The aim is a volume per atom of 16.11 Å³ for Nb3Ir (Pm-3n), within 0.06 Å³, and the biaxial strain in the (001) plane needed for it is determined by calculation (PBEsol, VASP). Runs are possible at -2.4, -1.2, 0, +1.2 and +2.4 % and at no other settings.

A first run was made at 0 %, giving 16.65 Å³.
The result so far is too high. Given that stretching a crystal usually gives it more volume, the appropriate next setting is −2.4 %, and the value obtained with it is 16.10 Å³.
The value is accepted, since it falls within the tolerance of the target. The search ends after two runs.